At which biaxial strain in the (11-20) plane does Sn3N4 (P6_3/m) attain an in-plane stress of 1.54 GPa, within 0.06 GPa? The question was addressed by a series of PET-OMat-S+D3(BJ) calculations in UPET. Runs can be carried out at -2, -1, +1 and +2 % and at no other settings.

The first run, at -1 %, gave -1.67 GPa. Because more stretching needs more tensile stress, a result that is too low indicates on which side the next setting lies. +1 % was therefore run, giving 1.54 GPa. This is within the tolerance of the target, and the search was ended after two runs.